In this example, the question is which of 12 crystals of space group Pm-3m that contain carbon has a maximum atomic spin moment of 1.9 μB, within 0.1 μB. We calculate the maximum atomic spin moment for one candidate at a time, using PBEsol in VASP. The table below collects the mean nearest-neighbour distance for all candidates, known from earlier calculations.

| candidate | mean nearest-neighbour distance (Å) |
|---|---|
| NdNi3C | 2.15 |
| HfCo3C | 2.05 |
| Mn3GaC | 2.04 |
| Cr4C3N | 2.02 |
| AlFe3C | 2.01 |
| GaFe3C | 2.01 |
| Mn3SnC | 2.08 |
| InFe3C | 2.07 |
| DyRh3C | 2.23 |
| MgMn3C | 2.08 |
| Co3SnC | 2.05 |
| Mn3ZnC | 2.05 |

Since earlier results for crystals of space group Pm-3m that contain carbon show that a larger mean nearest-neighbour distance mostly comes with a larger maximum atomic spin moment, the mean nearest-neighbour distance gives us a hint about where to look.

1. We begin with Cr4C3N. Its calculated maximum atomic spin moment is 1.5 μB.
2. Because the result is too low, we choose Mn3GaC, whose mean nearest-neighbour distance of 2.04 Å is larger. Its result is 1.3 μB.
3. Contrary to expectation, Mn3GaC moved the result away from the target. The mean nearest-neighbour distance alone does not decide the outcome, and the search goes on. Because the result is too low, we choose InFe3C, whose mean nearest-neighbour distance of 2.07 Å is larger. Its result is 1.2 μB.
4. Here InFe3C breaks the rule of thumb, since its result lies further from the target. This shows that mean nearest-neighbour distance is not everything, so we keep searching. Because the result is too low, we choose MgMn3C, whose mean nearest-neighbour distance of 2.08 Å is larger. Its result is 1.8 μB.

That value is close enough to the target of 1.9 μB, and this crystal is the one the search was after. It took four runs.